Candidates are drawn from 13 films that contain aluminium, and for each in turn the ionisation energy is calculated with PBE in VASP. The aim is a value of 3.62 eV, within 0.08 eV.

For each candidate, the band gap has already been calculated. The values are as follows.

| candidate | crystal structure | film | band gap (eV) |
|---|---|---|---|
| Al3Ga2As5(100) | I-4m2 | 4.1 Å | 1.758 |
| AlGa3Bi2As2(010) | Cm | 4.3 Å | 1.121 |
| YAl3N4(100) | C2/m | 19.8 Å | 1.151 |
| AlGaInAs3(100) | Imm2 | 4.2 Å | 1.413 |
| AlGa2SbAs2(100) | Imm2 | 4.2 Å | 1.038 |
| AlGa4P5(100) | Imm2 | 3.9 Å | 1.998 |
| Al2Ga2C3(11-20) | R-3m | 8.4 Å | 0.853 |
| MgAl2C2(10-11) | P-3m1 | 5.2 Å | 1.277 |
| Ga3AlN4(010) | Cm | 4.8 Å | 1.354 |
| AlGa2As2N(010) | Imm2 | 7.7 Å | 0.164 |
| Al2GaB3P3N3(10-10) | P31m | 9.6 Å | 1.562 |
| K2NaAlAs2(010) | Ibam | 7.6 Å | 0.640 |
| LaAl2BiO6(100) | I-42m | 5.4 Å | 3.353 |

Earlier results for films that contain aluminium show that those with a larger band gap mostly have a higher ionisation energy. This guides the choice of candidate. The search begins with K2NaAlAs2(010), which gives 1.99 eV. The value lies below the target, so Al3Ga2As5(100), whose band gap of 1.758 eV is larger, is calculated next, giving 5.47 eV. The straight line through the two most recent results meets the target at a band gap of about 1.164 eV. Nearest of the rest is YAl3N4(100), at 1.151 eV, with a result of 3.64 eV. This crystal meets the target within the tolerance and is the one sought, found after three runs.